Which of 8 crystals of space group Pm has a density of 5.84 g/cm³, within 0.10 g/cm³? To find out, I calculated the density with PET-MAD-S 1.6 in UPET for one candidate after another. For all candidates the mean atomic mass was known beforehand, as listed here.

```
candidate    mean atomic mass (u)
BaCaHf2O6                   63.04
Nb3GeSnC3                   63.26
Ga10SbAs2P7                 59.28
Ba4ClF7                     59.81
Al3GaPN3                    27.96
ZnHg3SeS3                  105.29
ZrHf6TiC2N6                 82.38
ZrHfAs2P2                   80.25
```

For crystals of space group Pm, the earlier data suggest a pattern: the mean atomic mass and the density mostly rise together. So when I needed a higher density, I looked at candidates with a higher mean atomic mass.

1. First I calculated Al3GaPN3 and got 3.66 g/cm³.
2. Since the result was too low, the next candidate needed a higher mean atomic mass. I chose Ba4ClF7, with 59.81 u, and got 4.83 g/cm³.
3. A linear estimate from the last two results points to a mean atomic mass of about 87.30 u. Among those left, ZrHf6TiC2N6 with 82.38 u comes closest, and its result was 11.69 g/cm³.
4. The last two results place the target at a mean atomic mass of about 63.13 u on a straight line. Nearest among the remaining crystals is BaCaHf2O6 (63.04 u), which gave 7.37 g/cm³.

The search ended with no crystal found. From the rule I followed and the values collected so far, I expected the mean atomic mass of the wanted crystal to fall between 59.81 u and 63.04 u. No candidate left untried has a mean atomic mass in that interval. Of the crystals I did compute, Ba4ClF7 came closest, with 4.83 g/cm³.